At which biaxial strain in the (001) plane does SiGeN2O (Cc) reach a band gap of 3.770 eV, within 0.010 eV? We settle this with optB88-vdW calculations done in CP2K 2026.2. Before these calculations, the structures had already been relaxed with PBEsol. Only the settings 0, +0.5, +1 and +1.5 % are available for runs.

At +1.5 %, the starting point, the result is 3.601 eV. The first run already used the setting at the end of the range, and its value came out too low. Only settings on one side remain, so the next run used +0.5 %, which gave 3.775 eV. That result falls inside the tolerance, and the search ends after two runs. An interpolation between the runs puts the exact value of 3.770 eV at about +0.529 %.